# Steering the mean nearest-neighbour distance of HfNiSn (half-Heusler) with the pressure

At what pressure does the mean nearest-neighbour distance of HfNiSn (half-Heusler) reach 2.570 Å, within 0.003 Å? Calculations with PBEsol in VASP 6.6.1 answer the question. The calculations could be run only at 0, 4, 8 and 12 GPa.

At 4 GPa, the first calculation yields 2.590 Å. A known effect guides the next step: pressure usually brings the atoms closer together. The value so far is too high. So the search moves to 8 GPa. That run gives 2.569 Å.

This result is close enough to the target of 2.570 Å. The search is over after two runs. By interpolation, the value would hit 2.570 Å exactly at roughly 7.81 GPa.